Finding the biaxial strain in the (010) plane that gives TaNbAl6 (Cmmm) a chosen density

At which biaxial strain in the (010) plane does the density of TaNbAl6 (Cmmm) equal 5.792 g/cm³, within 0.010 g/cm³? Calculations with PBEsol in the unnamed plane-wave code settle it. Only -2.25, -1.5, -0.75 and 0 % can be used. Other settings are not available for runs.

The opening run uses -1.5 %. It yields 5.937 g/cm³. So far the result is too high. Since stretching a crystal usually lowers its density, the search moves to 0 %. That run gives 5.792 g/cm³. The result meets the target of 5.792 g/cm³ within the tolerance. The search stops after two runs.